Goal: find the biaxial strain in the (110) plane that gives GaN (zinc blende) a density of 6.08 g/cm³, to within 0.02 g/cm³. Method: Stillinger-Weber in LAMMPS 22 Jul 2025. The setting is limited to a fixed set. It can take -3, -2, -1 and 0 %, and nothing in between.

Starting at 0 % gives 6.05 g/cm³.
We try -1 % next, because the value is too low and stretching a crystal usually lowers its density. The run gives 6.13 g/cm³.
The neighbours -1 % and 0 % enclose the target of 6.08 g/cm³. Still, neither result is within the tolerance. The best available setting is 0 %, with 6.05 g/cm³. A linear estimate places the target at roughly -0.4 %.